Which of 11 crystals that contain gallium has a minimum optical phonon frequency of 140.6 cm⁻¹, within 4.0 cm⁻¹? The candidates are calculated one by one with PET-OMat-S in UPET.

Earlier calculations provide the bulk modulus for each candidate, as given in the following table.

```
candidate	structure	bulk modulus (GPa)
GaInAsP	P3m1	57.3
AlGa5As5P	Pm	63.5
GaBN2	R3m	226.6
AlGaNiPd	P4mm	143.7
CaGa2	cubic Laves	41.9
AlGa2As2N	I-4m2	81.8
ZnGa6SiN8	P-42m	169.3
Ga5Sb2As2P	R3m	53.8
Ga3B2P5	R3m	98.8
GaW4S8	F-43m	87.8
ScAl3Ga2N6	P3m1	171.2
```

Earlier results for crystals that contain gallium show that those with a higher bulk modulus mostly have a higher minimum optical phonon frequency. This guides the choice of candidates.

1. Starting with Ga5Sb2As2P, the calculation gives a minimum optical phonon frequency of 34.9 cm⁻¹.
2. The result lies below the target. Moving to a higher bulk modulus, the next candidate is AlGaNiPd, at 143.7 GPa, and it gives 96.0 cm⁻¹.
3. A straight line through the last two results puts the target at a bulk modulus of about 209.3 GPa. GaBN2 comes nearest among those left, at 226.6 GPa. It gives 261.4 cm⁻¹.
4. A straight line through the last two results puts the target at a bulk modulus of about 166.1 GPa. Of those left, ZnGa6SiN8 comes nearest (169.3 GPa), and it gives 139.9 cm⁻¹.

This crystal is the one looked for, and no further candidates need to be examined.